Calculations with LDA (CP2K) are used to find the biaxial strain in the (001) plane that brings the density of Al2InAs2P (I-4m2) to 4.19 g/cm³, within 0.01 g/cm³. Calculations are available only at the following settings: -0.75, 0, +0.75 and +1.5 %.

The search starts at -0.75 %, giving 4.22 g/cm³.

The result so far is too high. Given that stretching a crystal usually lowers its density, 0 % is chosen next and yields 4.19 g/cm³. As this is within tolerance of the target value, no further runs are needed.